This search looks for the biaxial strain in the (110) plane that brings the density of HfCoNiSi2 (I-4m2) to 8.815 g/cm³ within 0.020 g/cm³. All runs use PBEsol in VASP 6.6.1. Runs are possible at 0, +1.2, +2.4 and +3.6 % only, so the answer has to be one of these settings.

With the setting at 0 %, the first result is 8.935 g/cm³. So far the result is too high, and because stretching a crystal usually lowers its density, the search moves to +1.2 %. There the calculation gives 8.809 g/cm³. Here the target of 8.815 g/cm³ is met within the tolerance, after two runs in total.